We searched 9 crystals that contain osmium for one with a maximum zone-centre phonon frequency without LO shift of 738 cm⁻¹, within 20 cm⁻¹, calculating the maximum zone-centre phonon frequency without LO shift of each candidate in turn with PET-OMAD-S in UPET 0.3.1.

Before the search, the mean atomic mass of every candidate was already known. The values are listed here.

| candidate | mean atomic mass (u) |
|---|---|
| TiOs (CsCl type) | 119.05 |
| Zn4GaAuOs2 (R-3m) | 113.58 |
| MgZrOs2C4 (P4mm) | 68.00 |
| Os2P2NCl (Pc) | 81.98 |
| OsSe2 (Pa-3) | 116.06 |
| OsSi (CsCl type) | 109.16 |
| OsO2 (rutile) | 74.08 |
| OsAsS (P2_1/c) | 99.07 |
| OsS2 (Pnnm) | 84.78 |

Previous results for crystals that contain osmium pointed to a lower maximum zone-centre phonon frequency without LO shift in those with a higher mean atomic mass, and this served as the guide for the search.

The first candidate was Os2P2NCl, whose maximum zone-centre phonon frequency without LO shift came out at 555 cm⁻¹.

Because the last result was too low, MgZrOs2C4, with a lower mean atomic mass of 68.00 u, was calculated next and gave 1202 cm⁻¹.

A straight line through the last two results put the target at a mean atomic mass of about 78.03 u. Of the candidates left, OsO2 came nearest, at 74.08 u, and it gave 728 cm⁻¹.

This was the crystal in question, found after three runs.